Searching among crystals of space group P3m1 that contain selenium for a chosen band gap

Which of 11 crystals of space group P3m1 that contain selenium has a band gap of 1.228 eV, within 0.050 eV? Calculations with r2SCAN+D3(BJ) in VASP 6.6.1, one candidate at a time, can find out. The atoms sit where a prior relaxation with PBE+D3(BJ) placed them.

The mean atomic mass of every candidate is already known and is listed below.

\begin{tabular}{lr}
\hline
candidate & mean atomic mass (u) \\
\hline
Sn4Te3SeS4 & 88.74 \\
Ga4In4Se5S3 & 76.83 \\
BiSbSe2 & 122.17 \\
Al2Ga5InSe8 & 71.82 \\
Ga2In2Se3S & 79.76 \\
GaInSe2 & 85.62 \\
In4TeSeS2 & 91.25 \\
Al2In2Se3S & 69.07 \\
Ga4Tl4Se5S3 & 99.22 \\
Al3Ga5Se6S2 & 60.47 \\
Bi6TeSe5 & 148.03 \\
\hline
\end{tabular}

Guided by earlier results for crystals of space group P3m1 that contain selenium, the search relies on the finding that those with a higher mean atomic mass mostly show a smaller band gap.

Starting with Bi6TeSe5, the calculation gives 0.000 eV. Since the value is below the target, Sn4Te3SeS4 follows, its mean atomic mass of 88.74 u being lower. It returns 0.000 eV. Below the target, then. Next in line is Al2In2Se3S, chosen for its lower mean atomic mass of 69.07 u, and it gives 1.329 eV. By a linear estimate from the last two results, the target lies near a mean atomic mass of 70.56 u. The closest remaining candidate is Al2Ga5InSe8, at 71.82 u, which yields 1.251 eV. That matches the target of 1.228 eV, so this crystal is the one sought.